# Finding the biaxial strain in the (001) plane at which CdMoTeO6 (P-42_1m) reaches a chosen in-plane stress

Problem: at which biaxial strain in the (001) plane does the in-plane stress of CdMoTeO6 (P-42_1m) reach −1.957 GPa, within 0.400 GPa? We answer this with rev-vdW-DF2 calculations in VASP. Calculations are available only at the following settings: -2.4, -1.2, +1.2 and +2.4 %.

We begin at −2.4 % and obtain −4.549 GPa.

Recall that more stretching needs more tensile stress. The value so far being too low, the next run takes +1.2 %, and the result is 1.959 GPa.

The linear estimate from the last two runs is about −1.0 %. Taking the nearest setting, −1.2 %, we find −2.165 GPa.

We have reached the target of −1.957 GPa within the tolerance, so we stop.